We look for the biaxial strain in the (010) plane at which MnFeNiPt (Pmmm) has a volume per atom of 13.156 Å³. A deviation of up to 0.009 Å³ is accepted. Each run is a PBE calculation with VASP. Runs are only possible at 0, +0.8, +1.6 and +2.4 %.

Run 1 is at 0 % and gives 13.102 Å³. The search stands at a value that is too low. It is known that stretching a crystal usually gives it more volume. Following that, the next setting is +0.8 %. It gives 13.162 Å³. That is close enough to 13.156 Å³. We stop after two runs.